At which strain along [0001] under uniaxial stress does the uniaxial stress of Ta2Nb2SiC3 (R3m) come to 4.5 GPa, within 0.4 GPa? Calculations with LDA in VASP are used to answer this. The available settings are limited to -1.5, -0.75, +0.75 and +1.5 %.

The initial run is at -1.5 %. It gives -4.1 GPa. The next run uses -0.75 % and gives -2.1 GPa. It was chosen because the value so far is too low and more stretching needs more tensile stress. A straight line through the last two runs reaches the target at about +1.73 %. The nearest available setting is +1.5 %, which gives 4.4 GPa. This meets the target within the tolerance. The search ends after three runs.